Films with (11-20) faces: selection by electron affinity

A search was made among 14 films with (11-20) faces for an electron affinity of 3.904 eV, within 0.060 eV, with each candidate calculated in turn using LDA in CP2K. Structural relaxation had been carried out separately, with PBEsol, prior to these calculations. For each candidate, the band gap obtained in earlier calculations is listed in the table that follows.

| candidate | crystal structure | film | band gap (eV) |
|---|---|---|---|
| Pb5TeSe4(11-20) | R-3m | 8.7 Å | 0.90 |
| Al2PN(11-20) | P3m1 | 3.5 Å | 2.60 |
| ScAlIn2As4(11-20) | P3m1 | 10.6 Å | 1.11 |
| InAlSb2(11-20) | P3m1 | 4.5 Å | 1.44 |
| GaInCu2O4(11-20) | P-3m1 | 7.8 Å | 0.21 |
| InAgS2(11-20) | P3m1 | 6.1 Å | 0.75 |
| Si2Ge5C(11-20) | P3m1 | 9.4 Å | 0.32 |
| VGaC2(11-20) | R3m | 9.8 Å | 0.54 |
| SiGe2Sn(11-20) | P3m1 | 8.2 Å, H-capped | 1.35 |
| NaSbTe2(11-20) | R-3m | 4.4 Å | 1.26 |
| Pb5Te2S3(11-20) | R-3m | 8.6 Å | 1.00 |
| Zn3CdO4(11-20) | P3m1 | 8.2 Å | 0.93 |
| InCuO2(11-20) | P6_3/mmc | 5.0 Å | 0.26 |
| GeSn3C2(11-20) | P3m1 | 3.7 Å | 0.56 |

Earlier results for films with (11-20) faces showed that those with a larger band gap mostly had a smaller electron affinity, and this guided the choice of candidates. For Zn3CdO4(11-20), the first candidate, the calculated electron affinity was 5.308 eV. Being too high, the result led to the choice of Al2PN(11-20), a crystal with a larger band gap of 2.60 eV, which yielded 3.279 eV. As the value fell short of the target, the next candidate was InAlSb2(11-20), whose band gap was smaller at 1.44 eV. The result was 3.918 eV. The crystal was therefore the one sought, and the search concluded.